Calculations with PET-OMat-S in UPET 0.3.1 are used to search 14 crystals of three elements for one with a Young's modulus of 285.1 GPa, within 10.0 GPa. Only one candidate is calculated at a time.

The volume per atom of each candidate is known from earlier calculations and is listed in the table below.

| candidate | structure | volume per atom (Å³) |
|---|---|---|
| Li2GeN2 | I4/mmm | 14.878 |
| GaBO3 | R-3c | 8.931 |
| SrSnSe2 | R-3m | 30.033 |
| CuPtTe2 | P4/mmm | 21.278 |
| WMoC | R3m | 12.492 |
| CdCu2Pb | Heusler | 18.658 |
| Ta2Co9Mo | R-3m | 11.828 |
| PdPtGe2 | Pmc2_1 | 16.749 |
| Zr3CN2 | P2_1/m | 12.458 |
| TaNbC | P2/m | 14.128 |
| Li5BrCl4 | I4/mmm | 17.854 |
| PdPtSi | P-43m | 15.703 |
| Rb3SbSe4 | I-42m | 48.740 |
| Zn2AlCo3 | I4/mmm | 11.799 |

Earlier results for crystals of three elements show that those with a larger volume per atom mostly have a lower Young's modulus. This is used to guide the choice of the next candidate. The first candidate chosen is Zr3CN2. Its Young's modulus is calculated as 359.9 GPa. As the result is too high, CdCu2Pb is taken next, its volume per atom of 18.658 Å³ being larger. The calculation gives 15.3 GPa. Drawing a straight line through the two most recent results places the target near a volume per atom of 13.804 Å³. The candidate closest to this is TaNbC (14.128 Å³), which yields 259.3 GPa. From a linear estimate based on the last two results, the target should be met at a volume per atom near 13.649 Å³. The closest candidate left is WMoC, with 12.492 Å³, for which 289.7 GPa is obtained. This result is within the tolerance of the target, so the search among the crystals is complete.